Calculations with PBE in Quantum ESPRESSO 7.5 are used to find the shear strain between [001] and [010] at which the maximum zone-centre phonon frequency without LO shift of KNbO3 (Amm2) comes to 609 cm⁻¹, within 1 cm⁻¹. The available runs cover 0, +1.5, +3 and +4.5 % and nothing in between.

The first run, at 0 %, gives 605 cm⁻¹. With the first run at an extreme setting already falling short, the search can move in one direction only. It continues with +3 % and obtains 620 cm⁻¹. A linear estimate from the last two results points to about +0.8 %. We run the nearest available setting, +1.5 %, and get 609 cm⁻¹. This lies close enough to the target to end the search.

Listed below, in order of execution, are the runs that the text has just walked through.

| strain (%) | max. phonon at Γ, no LO shift (cm⁻¹) |
|---|---|
| 0 | 605 |
| 3 | 620 |
| 1.5 | 609 |